**Searching crystals that contain magnesium for a given transverse speed of sound**

Which of these 11 crystals that contain magnesium has a transverse speed of sound of 2.124 km/s? We accept anything within 0.040 km/s and check candidates one by one with PET-OMAD-S calculations in UPET 0.3.1.

To guide the choice we have the mean atomic mass for all candidates, as listed here.

| candidate | structure | mean atomic mass (u) |
|---|---|---|
| MgCu2 | cubic Laves | 50.5 |
| Mg4CdS5 | R3m | 37.0 |
| MgCu2GeSe4 | I-4 | 67.5 |
| LiMgSb | half-Heusler | 51.0 |
| MgHg3Te2S2 | P3m1 | 118.2 |
| MgCl2 | Pnnm | 31.7 |
| Mg2Cd3Ag3 | P-6m2 | 88.7 |
| BaCaMg4As4 | P2/m | 57.4 |
| MgZnO2 | P-4m2 | 30.4 |
| MgZn3S4 | P-43m | 43.6 |
| KMgH3 | cubic perovskite | 13.3 |

To choose the next candidate, we lean on earlier results for crystals that contain magnesium, which show that those with a higher mean atomic mass mostly have a lower transverse speed of sound.

1. First up is Mg4CdS5, with a transverse speed of sound of 2.493 km/s.
2. The result exceeds the target, so a higher mean atomic mass is needed. MgCu2 has 50.5 u and gives 2.707 km/s.
3. That went the wrong way: MgCu2 took us away from the target. The mean atomic mass is only a rough guide. Because the result is too high, we choose MgCu2GeSe4 next, whose mean atomic mass of 67.5 u is higher. Its value is 2.129 km/s.

That matches the target of 2.124 km/s, and we can stop after three runs.